**Searching crystals that contain zinc for a wanted effective electron mass**

Among 8 crystals that contain zinc, the one with an effective electron mass of 0.48 mₑ is to be found, to within 0.02 mₑ. The candidates are calculated one at a time in Quantum ESPRESSO 7.5 with PBE.

The table below gives the band gap for each candidate, as obtained in earlier calculations.

<table>
<tr><th>candidate</th><th>structure</th><th>band gap (eV)</th></tr>
<tr><td>LiZnP2HO7</td><td>P-1</td><td>4.6</td></tr>
<tr><td>Zn5Te2SeS2</td><td>I-4m2</td><td>0.9</td></tr>
<tr><td>Mg2Zn2TeS3</td><td>Pmm2</td><td>1.0</td></tr>
<tr><td>Mg3ZnO4</td><td>R-3m</td><td>3.1</td></tr>
<tr><td>ZnAgP2HO7</td><td>P-1</td><td>2.6</td></tr>
<tr><td>Zn3TeSeS</td><td>Imm2</td><td>1.0</td></tr>
<tr><td>NbVZnCdO7</td><td>P1</td><td>2.8</td></tr>
<tr><td>Li2ZnO2</td><td>P2_1/c</td><td>2.4</td></tr>
</table>

Earlier results for crystals that contain zinc show that those with a larger band gap mostly have a larger effective electron mass. This is used to guide the choice of the next candidate.

1. To begin with, the effective electron mass of Zn5Te2SeS2 is calculated. It is 0.10 mₑ.
2. The value is too low. The next candidate is therefore Li2ZnO2, whose band gap of 2.4 eV is larger, and 0.49 mₑ is found for it.

With this crystal the target is reached, so no further candidates need to be calculated.